## Adjusting biaxial strain in the (0001) plane to reach a target static permittivity for Sr2NCl (R-3m)

Using VASP with PBEsol, we determined which biaxial strain in the (0001) plane brings the static permittivity of Sr2NCl (R-3m) to 14.79, allowing a deviation of 0.05. Runs are available at -2, -1, 0, +1 and +2 % and at no other settings.

A calculation at 0 % gives a value of 15.28.

The value exceeds the target. To establish the direction of change, we ran a second calculation at +2 %, which yields 16.25.

The last two values, joined by a straight line, point to about −1.0 %. Since −1 % is the closest available setting, it was used next and gives 14.93.

The last step went in the right direction but not far enough, so the next run was made further on, at −2 %. It gives 14.66.

The search ends without a setting inside the tolerance. The results for −2 % and −1 %, which are neighbours in the list of available settings, bracket the target of 14.79. The nearer result is that for −2 %, namely 14.66, and a straight line between the two would meet the target at about −1.5 %.